### Finding the pressure at which AlB2N3 (P6_3/mmc) reaches a target lattice parameter c

To find the pressure that brings the lattice parameter c of AlB2N3 (P6_3/mmc) to 18.84 Å (tolerance 0.20 Å), we ran a series of SevenNet-l3i5+D3(BJ) calculations in SevenNet. Only the settings 0, 1.5, 3 and 6 GPa are accessible in the present set of runs.

The first run, at 0 GPa, gives 20.30 Å.

At this stage the result was too high. It is known that pressure usually shortens the lattice parameters, so 3 GPa was chosen next, giving 18.07 Å.

A straight line through the last two runs reaches the target at about 2.0 GPa. The nearest available setting, 1.5 GPa, gives 18.87 Å.

This lies within the tolerance, and the search for 18.84 Å ended after three runs.